Target lattice parameter c within crystals with the wurtzite structure

Among 10 crystals with the wurtzite structure, the search looks for a lattice parameter c of 4.687 Å, within 0.080 Å. Each candidate is calculated in turn with r2SCAN in VASP.

Already available for all candidates is the mean atomic mass:

| candidate | mean atomic mass (u) |
|---|---|
| CdO | 64.2 |
| PtSi | 111.6 |
| PdS | 69.2 |
| GaP | 50.3 |
| CuF | 41.3 |
| CdTe | 120.0 |
| InS | 73.4 |
| SiGe | 50.4 |
| RuAs | 88.0 |
| ZrC | 51.6 |

The choice is guided by earlier results for crystals with the wurtzite structure: where the mean atomic mass is higher, the lattice parameter c is mostly larger as well.

PtSi is run first and yields 6.830 Å. Above the target. A lower mean atomic mass is tried with ZrC (51.6 u), which gives 4.726 Å. That matches the target of 4.687 Å, so this is the crystal sought. The search ends after two runs.